Pressure as a control of the lattice parameter a in GeBi2Te2S2 (I-4m2)

The aim is the pressure that brings the lattice parameter a of GeBi2Te2S2 (I-4m2) to 5.92 Å within 0.01 Å. The calculations use MACE-MPA-0 in MACE 0.3.16. Calculations are available only at 0, 2, 4, 6 and 8 GPa.

We begin at 8 GPa, which gives 5.69 Å. It is known that pressure usually shortens the lattice parameters. As the result was too low, the search moved to 6 GPa and obtained 5.73 Å. The last step moved in the right direction but not far enough, so the next run is at 4 GPa, further on. It gives 5.78 Å. A straight line through the two most recent points meets the target near −1.6 GPa. The run at 0 GPa, the nearest possible setting, yields 5.91 Å. This value falls within the tolerance, and no further runs are needed.